### Finding a target formation energy among crystals that contain aluminium

The task: find, among 10 crystals that contain aluminium, a crystal whose formation energy equals -0.23 eV/atom to within 0.05 eV/atom. PBE calculations in CP2K handle one candidate at a time. Earlier calculations give the volume per atom of each candidate, as the following table lists.

| candidate | volume per atom (Å³) |
|---|---|
| AlGa4P5 (I-4m2) | 21.0 |
| Al4SbAsP2 (Pmm2) | 23.7 |
| Ti2Al5Ag (P2) | 16.6 |
| AlIn3Sb2As2 (Fmm2) | 31.5 |
| Ta3Al5 (Pmmm) | 16.3 |
| ZrHfAlN3 (P3m1) | 10.9 |
| Al3In4As7 (C2) | 26.9 |
| YScAl2N4 (Pmm2) | 10.9 |
| Al2O3 (R-3c) | 8.7 |
| Al3NiAgIr (P4mm) | 14.2 |

Earlier results on crystals that contain aluminium guide the search. In that group, crystals whose volume per atom is larger mostly have a higher formation energy.

First we compute AlGa4P5 and find a formation energy of -0.49 eV/atom. That is too low, so we take a crystal with a larger volume per atom: Al4SbAsP2, with 23.7 Å³. It gives -0.46 eV/atom. We need a larger volume per atom and take Al3In4As7, with 26.9 Å³. It returns -0.34 eV/atom. A linear estimate from the last two results suggests a volume per atom of roughly 29.8 Å³. The closest remaining candidate is AlIn3Sb2As2 (31.5 Å³), which yields -0.20 eV/atom. That matches the target -0.23 eV/atom within the tolerance, and the search stops at this crystal after four runs.